The aim was to find the biaxial strain in the (110) plane at which the product of resistivity and mean free path of Ga2Pt (antifluorite) came to 8.156 ×10⁻¹⁶ Ω m², within 0.005 ×10⁻¹⁶ Ω m². The runs used PBEsol in GPAW. Only a fixed set of settings was available for the simulations: -2, -1, 0, +1 and +2 %.

At −2 %, the starting point, the result was 8.046 ×10⁻¹⁶ Ω m². The first run had used the setting at one end of the range, and its value came out too low. That left only settings on one side, so the next run used 0 %, which gave 8.097 ×10⁻¹⁶ Ω m². Fitting a straight line to the last two runs gave an estimate of about +2.3 %. The closest available setting was +2 %, and it yielded 8.153 ×10⁻¹⁶ Ω m². That was close enough to 8.156 ×10⁻¹⁶ Ω m², and the search ended after three runs.